I want to find which of 13 crystals of three elements has a mean nearest-neighbour distance of 2.120 Å, within 0.030 Å. I calculate the mean nearest-neighbour distance one candidate at a time with SevenNet-l3i5 in SevenNet 0.13.0.

The candidates and their mean atomic masses, which are already known:

```
candidate,mean atomic mass (u)
AlGaO3 (Cm),29
RuPbO3 (I4/mcm),71
TiNiO3 (R3c),31
In2AsP (R3m),84
CdNi3O4 (C2/m),44
InAuO (P4/mmm),109
ScAlN2 (Pmc2_1),25
Y2Mn2O7 (Fd-3m),36
Zr3HfO8 (C222),48
AlRu2Mo (Heusler),81
Mn2SiO4 (spinel),29
ZrMoN2 (R-3m),54
Ga2InAs3 (Cmc2_1),80
```

In earlier results for crystals of three elements, the mean atomic mass and the mean nearest-neighbour distance mostly rise together, with a higher mean atomic mass usually meaning a larger mean nearest-neighbour distance. This guides my choice.

1. My first calculation is for ZrMoN2. The result is 2.247 Å.
2. The result is too high. Next is CdNi3O4, whose mean atomic mass is lower at 44 u, and it gives 2.125 Å.

So this is the one, found after two runs.